Search for the biaxial strain in the (0001) plane that gives SiGe2Sn (P3m1) a target mean nearest-neighbour distance

The question is at which biaxial strain in the (0001) plane the mean nearest-neighbour distance of SiGe2Sn (P3m1) reaches 2.521 Å, within 0.001 Å. Calculations with PET-OMat-S in UPET answer it. The set of accessible settings is limited to -1.5, -0.75, 0, +0.75 and +1.5 %.

A first run at 0 % gives 2.508 Å.
The current value is too low. It is known that stretching a crystal usually moves its atoms apart. The next setting is chosen on that basis. The run uses +1.5 %. It gives 2.522 Å.
The tolerance is met. The search concludes with two runs in total.
Interpolating between the runs gives about +1.393 % for exactly 2.521 Å.